I search 9 crystals of space group R-3m that contain sulfur for an elastic constant C33 of 117.23 GPa, within 8.00 GPa, calculating each candidate in turn with r2SCAN in VASP 6.6.1.

I list below the known mean nearest-neighbour distance of the candidates, as obtained in earlier calculations.

| candidate | mean nearest-neighbour distance (Å) |
|---|---|
| Cs4SeS | 3.561 |
| Pb2SeS | 3.020 |
| MnS | 2.583 |
| LaTlS2 | 3.001 |
| MgHgS2 | 2.392 |
| ScCuS2 | 2.236 |
| Cd2SeS | 2.774 |
| Cs4TeS | 3.605 |
| Sn2SeS3 | 2.603 |

For crystals of space group R-3m that contain sulfur, earlier results link a larger mean nearest-neighbour distance to a lower value of elastic constant C33 in most cases. I pick candidates with this in mind. The first candidate is Cs4SeS, with an elastic constant C33 of 20.59 GPa. That is too low, so I take a crystal with a smaller mean nearest-neighbour distance next: LaTlS2, whose mean nearest-neighbour distance is 3.001 Å. It gives 61.88 GPa. A linear estimate from the last two results gives a mean nearest-neighbour distance of roughly 2.250 Å. The closest remaining candidate is ScCuS2 (2.236 Å), which yields 237.15 GPa. Linear estimate from the last two runs: a mean nearest-neighbour distance of about 2.759 Å. Of those left, Cd2SeS (2.774 Å) is nearest and gives 120.88 GPa. The result lies within the tolerance, so this crystal is the one sought.